The goal is to find the biaxial strain in the (0001) plane at which the minimum direct gap for Al2O3 (R-3c) comes to 9.04 eV, within 0.04 eV. I ran G0W0@PBE calculations in VASP at several settings. The crystal structures were relaxed beforehand with a different method, PBEsol. For reference, the setup only allows runs at -0.8, 0, +0.8 and +1.6 %.

The first setting tried is 0 %, which gives 8.79 eV.

The value is below the target, but a single run doesn't show the direction. A second run at -0.8 % gives 9.02 eV.

That's within the tolerance, so the search is done.